**Biaxial strain in the (001) plane and the volume per atom of GeSn (zinc blende)**

For GeSn (zinc blende), the biaxial strain in the (001) plane is sought that gives a volume per atom of 27.77 Å³ to within 0.10 Å³. Each setting is evaluated with r2SCAN in VASP. Runs can be carried out at -3, -1.5, 0, +1.5 and +3 %, and at no other settings.

The first run, at 0 %, gives 28.76 Å³. As the result is too high and stretching a crystal usually gives it more volume, the search moves to -3 %. That run gives 27.73 Å³. The result is close enough to the target value of 27.77 Å³, so the search ends after two runs. An interpolation between the calculated points places exactly 27.77 Å³ at about -2.88 %.